Matching a wanted elastic constant C44 among crystals of the WC type

Which of 9 crystals of the WC type has an elastic constant C44 of 117.53 GPa, within 5.00 GPa? To answer this, the candidates are calculated one at a time with PET-OMAD-S in UPET. Earlier calculations give the mean nearest-neighbour distance for every candidate. They are listed below.

```
candidate  mean nearest-neighbour distance (Å)
MoN                                       2.17
LiMg                                      3.07
YTe                                       3.07
VSe                                       2.48
CuIr                                      2.62
NbAs                                      2.61
TaN                                       2.22
MoP                                       2.44
VN                                        2.04
```

The choice is guided by earlier results. For crystals of the WC type, those with a larger mean nearest-neighbour distance mostly show a lower elastic constant C44.

1. The first calculation is for MoP. Its elastic constant C44 is 161.16 GPa.
2. The result is too high. The next candidate is CuIr, with a larger mean nearest-neighbour distance of 2.62 Å. It gives 67.77 GPa.
3. A straight line through the last two results puts the target at a mean nearest-neighbour distance of about 2.52 Å. Of the candidates left, VSe comes nearest, at 2.48 Å. It gives 117.70 GPa.

That matches the target. No further crystal needs to be checked.